## Tuning the density of CsCaH3 (cubic perovskite) by biaxial strain in the (111) plane

We run the unnamed code with LDA at several values of the biaxial strain in the (111) plane until the density of CsCaH3 (cubic perovskite) lies within 0.007 g/cm³ of 3.321 g/cm³. The setup permits runs at -1, 0, +1 and +2 %. No intermediate or further settings enter the calculation.

We start at +2 % and obtain 3.179 g/cm³. So far the value is too low. We know that stretching a crystal usually lowers its density. The next run therefore uses +1 % and returns 3.227 g/cm³.

A linear estimate from the last two runs places the target near -1.0 %. We run at -1 %, the closest setting available, and obtain 3.325 g/cm³. This is close enough to the target of 3.321 g/cm³, and the protocol ends after three runs.